### Finding a crystal of the required transverse speed of sound among crystals that contain boron

Runs with PBEsol in VASP are made on 11 crystals that contain boron, one candidate at a time, to find one with a transverse speed of sound of 2.46 km/s to within 0.09 km/s.

Below, for each candidate, is its mean atomic mass, which is known beforehand.

| candidate | structure | mean atomic mass (u) |
|---|---|---|
| InB2N3 | P3m1 | 29.74 |
| ScB3N4 | P-43m | 16.68 |
| CeRh3B | Pm-3m | 91.93 |
| B6SbP5 | P31m | 28.46 |
| GaB2As2P | P3m1 | 45.36 |
| Al2GaBAs4 | Pmm2 | 54.27 |
| GaB3As4 | P-43m | 50.23 |
| TaMo2B6 | R-3m | 48.63 |
| BSi2As | I-42d | 35.48 |
| Ta2WB6 | R-3m | 67.84 |
| LuBS3 | R-3c | 56.39 |

Among crystals that contain boron, a higher mean atomic mass has mostly gone with a lower transverse speed of sound in earlier results. The search uses this as a guide.

The calculation for Ta2WB6, the first candidate, gives 3.83 km/s.

As the result is above the target, the next candidate should have a higher mean atomic mass. CeRh3B, at 91.93 u, comes out at 2.44 km/s.

This crystal is the one sought, and the search ends.